**Finding a target minimum direct gap among films with (001) faces that contain oxygen**

I looked among 10 films with (001) faces that contain oxygen for a minimum direct gap of 4.7 eV, within 0.1 eV. The minimum direct gap was calculated for one candidate after another, with r2SCAN+rVV10 in the unnamed code. For each candidate, the mean nearest-neighbour distance is already known from earlier calculations. I collect these values in the following table.

| candidate | crystal structure | film | mean nearest-neighbour distance (Å) |
|---|---|---|---|
| TaInO4(001) | P2/c | 10.3 Å | 1.93 |
| MgO(001) | rock salt | 12.6 Å | 2.09 |
| ZnMoO4(001) | P2/c | 4.9 Å | 1.79 |
| ZnGeO3(001) | Pnma | 10.0 Å | 1.90 |
| MoPbO4(001) | I4_1/a | 15.4 Å | 1.90 |
| ZrSiO4(001) | I4_1/a | 10.5 Å | 1.73 |
| BeO(001) | P4_2/mnm | 12.1 Å | 1.59 |
| BaMoO4(001) | I4_1/a | 6.3 Å | 1.92 |
| TiO2(001) | I4_1/amd | 21.5 Å | 1.93 |
| CdO(001) | rock salt | 14.1 Å | 2.34 |

I relied on a trend seen in earlier results for films with (001) faces that contain oxygen: where the mean nearest-neighbour distance is larger, the minimum direct gap mostly falls.

A first run for BaMoO4(001) gives 4.4 eV. Since the result is too low, the next candidate has a smaller mean nearest-neighbour distance. I chose ZnGeO3(001) (1.90 Å), which gives 2.2 eV. The rule of thumb failed for ZnGeO3(001), whose result moved away from the target. The mean nearest-neighbour distance is not the only factor, so I went on with the search. Since the result is too low, the next candidate has a smaller mean nearest-neighbour distance. I chose BeO(001) (1.59 Å), which gives 6.1 eV. The linear estimate from the last two results is a mean nearest-neighbour distance of about 1.70 Å. Among the remaining crystals, ZrSiO4(001) with 1.73 Å is nearest, and its result is 4.7 eV. So this is the crystal that the search was meant to find, reached after four runs.